Task: find the biaxial strain in the (001) plane at which the maximum atomic spin moment of CrFeI4 (Cmmm) reaches 3.45 μB, within 0.01 μB. Each trial is a PBEsol calculation in VASP. Keep in mind that calculations are possible at -2, -1, 0, +1 and +2 % only.

A first calculation at 0 % yields 3.41 μB.
With the result below the target and only one run done, the direction is unclear. A run at +2 % gives 3.45 μB.
This result lies within the tolerance, and the search ends here.